### Selection of crystals of space group I-4 by band gap

The search seeks, among 8 crystals of space group I-4, one with a band gap of 1.663 eV to within 0.070 eV, calculating each candidate in turn with BEEF-vdW in VASP. The table lists the mean nearest-neighbour distance of each candidate as obtained in earlier calculations.

| candidate | mean nearest-neighbour distance (Å) |
|---|---|
| MgBePb2As4 | 2.4619 |
| ZnBeGe2N4 | 1.8613 |
| MgCdSn2P4 | 2.5606 |
| ZnCu2GeTe4 | 2.6317 |
| MgCdGe2P4 | 2.4165 |
| MgBeGe2As4 | 2.3947 |
| MgCdPb2P4 | 2.5948 |
| Hg2GeSnP4 | 2.4589 |

Earlier results for crystals of space group I-4 show that those with a larger mean nearest-neighbour distance mostly have a smaller band gap, which guides the choice of candidates. The first candidate, MgCdPb2P4, gives a band gap of 0.000 eV. Since the value is too low, MgBeGe2As4 follows, with its smaller mean nearest-neighbour distance of 2.3947 Å. The result is 0.497 eV. A straight line through the last two results puts the target at a mean nearest-neighbour distance of about 1.9253 Å. Of those left, ZnBeGe2N4 comes nearest (1.8613 Å) and gives 2.299 eV. The results so far and the search rule place the sought crystal at a mean nearest-neighbour distance between 1.8613 Å and 2.3947 Å, but none of the remaining candidates falls in this range. The closest result, 2.299 eV, was obtained for ZnBeGe2N4.